Calculations with PBEsol+DMFT in w2dynamics 1.1.5 on the bands of Quantum ESPRESSO 7.5 are used to determine the share of Ti replaced by Zr at which HfTiO (P2/m) attains a Sommerfeld coefficient of 0.71 mJ/(K²·mol of atoms), to within 0.01 mJ/(K²·mol of atoms). The geometries on which these values rest were obtained earlier by relaxation with r2SCAN. DMFT describes the paramagnet at 600 K. It should be kept in mind that the available settings are restricted to 0, 25, 50 and 75 %, and no calculation can be performed between or beyond them.

We begin at 0 %, where the calculation gives 0.84 mJ/(K²·mol of atoms). The search began at an end of the available settings, where the result proved too high. With every remaining option on the opposite side, the natural next step was 25 %, and it produced 0.75 mJ/(K²·mol of atoms). The change was in the right direction but fell short, and a run at 50 %, further along, gives 0.69 mJ/(K²·mol of atoms). No available setting gives a result within the tolerance. The target 0.71 mJ/(K²·mol of atoms) falls between the results for the neighbouring settings 25 % and 50 %, yet both remain too far from it. Of these, 50 % comes closest, at 0.69 mJ/(K²·mol of atoms). Interpolating linearly between them, the target would be reached near 42 %.